**Films that contain niobium screened for a given density of states near the Fermi level**

Among 13 films that contain niobium, one with a density of states near the Fermi level of 0.79 states/eV per atom ± 0.03 states/eV per atom is to be found. PBEsol calculations in the unnamed plane-wave code are made for one candidate at a time. The mean nearest-neighbour distance of each candidate, known from earlier calculations, is listed in the table below.

```json
[
  {"candidate": "Nb8Au(100)", "crystal structure": "I4/mmm", "film": "19.3 Å", "mean nearest-neighbour distance (Å)": 2.77},
  {"candidate": "NbWSi2C4(11-20)", "crystal structure": "P3m1", "film": "4.7 Å", "mean nearest-neighbour distance (Å)": 1.89},
  {"candidate": "NbW(010)", "crystal structure": "Cmmm", "film": "13.5 Å", "mean nearest-neighbour distance (Å)": 2.73},
  {"candidate": "Ta2Nb3WC3(11-20)", "crystal structure": "–", "film": "9 Å, W at the surface", "mean nearest-neighbour distance (Å)": 2.12},
  {"candidate": "TaNbAsP(010)", "crystal structure": "Imm2", "film": "10.2 Å", "mean nearest-neighbour distance (Å)": 2.51},
  {"candidate": "TaNb4Ru5(100)", "crystal structure": "C2/m", "film": "6.6 Å", "mean nearest-neighbour distance (Å)": 2.57},
  {"candidate": "NbVN2(110)", "crystal structure": "Cmc2_1", "film": "11.8 Å", "mean nearest-neighbour distance (Å)": 2.07},
  {"candidate": "Nb4O5(001)", "crystal structure": "P4_2/nmc", "film": "9.6 Å", "mean nearest-neighbour distance (Å)": 2.05},
  {"candidate": "Nb2W(001)", "crystal structure": "I4/mmm", "film": "14.6 Å", "mean nearest-neighbour distance (Å)": 2.74},
  {"candidate": "TiNbC2(110)", "crystal structure": "P4/mmm", "film": "8.8 Å", "mean nearest-neighbour distance (Å)": 2.12},
  {"candidate": "TiNb2N3(010)", "crystal structure": "Cmcm", "film": "22.9 Å", "mean nearest-neighbour distance (Å)": 2.14},
  {"candidate": "NbMoAs2(10-10)", "crystal structure": "P-3m1", "film": "8.6 Å", "mean nearest-neighbour distance (Å)": 2.49},
  {"candidate": "HfTaNbC3(010)", "crystal structure": "Imm2", "film": "4.5 Å", "mean nearest-neighbour distance (Å)": 2.16}
]
```

Previous calculations on films that contain niobium mostly show a higher density of states near the Fermi level for those with a larger mean nearest-neighbour distance. The search was guided accordingly.

HfTaNbC3(010) is calculated first, and its density of states near the Fermi level comes out as 0.39 states/eV per atom.

The result is below the target. TaNb4Ru5(100), whose mean nearest-neighbour distance is larger (2.57 Å), is calculated next, and 0.91 states/eV per atom is obtained.

Fitting a straight line to the last two results gives a mean nearest-neighbour distance of about 2.48 Å. So NbMoAs2(10-10) is next, at 2.49 Å. Its result is 0.77 states/eV per atom.

With 0.77 states/eV per atom, NbMoAs2(10-10) lies within the tolerance, and the search ends after three runs.